Finding the pressure that gives AlAgO2 (R3m) a chosen density

At which pressure does the density of AlAgO2 (R3m) reach 6.309 g/cm³, within 0.009 g/cm³? We answer this with calculations using PBE in VASP 6.6.1. Only the following settings can be used in a run: 0, 1.5, 3 and 4.5 GPa.

Starting at 0 GPa, the calculation gives 6.241 g/cm³. The next run uses 1.5 GPa and gives 6.304 g/cm³. This choice follows from two facts: the value so far is too low, and pressure raises the density. This result is within the tolerance, and the search ends after two runs.